At which pressure does the lattice parameter a of AlN (wurtzite) reach 3.1010 Å, within 0.0030 Å? PBE calculations in the unnamed plane-wave code answer this. Calculations are available only at the following settings: 0, 3, 6, 9 and 12 GPa.

The first run, at 0 GPa, gives 3.1303 Å. Because pressure usually shortens the lattice parameters and the value so far is too high, 3 GPa is the setting to try next. It gives 3.1155 Å.

Drawing a straight line through the last two results puts the target near 5.9 GPa. At 6 GPa, the nearest setting, the value is 3.1017 Å. The value falls inside the tolerance around the target, 3.1010 Å, and the search ends.